## Selecting from crystals that contain rubidium by volume per atom

Which of 8 crystals that contain rubidium has a volume per atom of 35.67 Å³? A deviation of up to 0.80 Å³ is accepted. The volume per atom is computed with PBEsol in VASP 6.6.1, for one crystal after another.

The mean atomic mass of every candidate is already known and is listed below.

```
candidate   structure  mean atomic mass (u)
RbScO2       P6_3/mmc                    41
Rb2ScTlCl6     P4/mmm                    63
RbNaO          P4/nmm                    41
Rb2LiRhCl6      P-3m1                    49
Rb2CuCl4         Cmce                    54
RbPbI3           Cmcm                   135
RbSnAs         P6_3mc                    93
Rb3Sb           Fm-3m                    95
```

Among crystals that contain rubidium, a higher mean atomic mass mostly goes with a larger volume per atom. The search uses this to choose the next candidate.

The search begins with Rb3Sb, which gives a volume per atom of 41.96 Å³.

This result is too high. The next candidate therefore has a lower mean atomic mass. It is Rb2ScTlCl6, with a mean atomic mass of 63 u. Its result is 32.12 Å³.

The target is higher than this result. The next choice is RbSnAs, whose mean atomic mass is higher, at 93 u. It gives 32.82 Å³.

The interval for the wanted mean atomic mass is now bounded by 93 u and 95 u. This interval follows from the results so far and the search rule. No untried candidate lies inside it, so the search ends here. In total, three runs were made. The nearest value came from RbSnAs, at 32.82 Å³.